### Searching point defects in crystals that contain lutetium for a given defect formation energy

We search 9 point defects in crystals that contain lutetium for a defect formation energy of 2.8 eV, allowing 0.4 eV. The candidates are calculated one after another with PBEsol, using VASP.

Earlier calculations give the maximum shift of a host atom of each candidate, as listed in the table below.

```
candidate,crystal structure,defect,max. shift of a host atom (Å)
LuScTa2O8,P2,"O vacancy (next to 1 Lu, 1 Sc and 1 Ta), cell of 23 atoms",0.102
LuAl3O6,R3,"Al vacancy (site 2 of 3), cell of 39 atoms",0.461
Lu2AgIrBi2,R3m,"Lu-on-Ag antisite, cell of 24 atoms",0.314
LuY2ScO6,R3,"Sc-on-Y antisite (site 1 of 2), cell of 30 atoms",0.144
La2LuY3O9,P3m1,"Y vacancy (site 3 of 3), cell of 44 atoms",0.785
LuH2,fluorite,"H interstitial, cell of 25 atoms",0.047
Lu2CdS4,spinel,"S vacancy, cell of 27 atoms",1.196
LaLuTa2O8,C2,"La-on-Ta antisite (site 1 of 2), cell of 24 atoms",0.533
LuNi2Si2,I4/mmm,"Lu-on-Ni antisite, −1% biaxial strain in the (001) plane, cell of 25 atoms",0.269
```

The choice is guided by earlier results for point defects in crystals that contain lutetium, in which a larger maximum shift of a host atom mostly comes with a higher defect formation energy. For the first candidate, the S vacancy in Lu2CdS4, the calculation gives 3.5 eV. Since the value is too high, we choose the Y vacancy in La2LuY3O9, whose maximum shift of a host atom is smaller, at 0.785 Å. Its result is 12.7 eV. For the Y vacancy in La2LuY3O9, the value went the wrong way, contrary to the rule of thumb. The maximum shift of a host atom clearly does not decide everything, and we go on. To bring the value down, we pick a crystal whose maximum shift of a host atom is smaller: the H interstitial in LuH2, at 0.047 Å. The result is -0.3 eV. From a straight line through the two latest results, we expect the target near a maximum shift of a host atom of 0.223 Å. The nearest remaining candidate is the Lu-on-Ni antisite in LuNi2Si2, with 0.269 Å, which gives 2.8 eV. Since this result lies within the tolerance, this crystal is the one sought.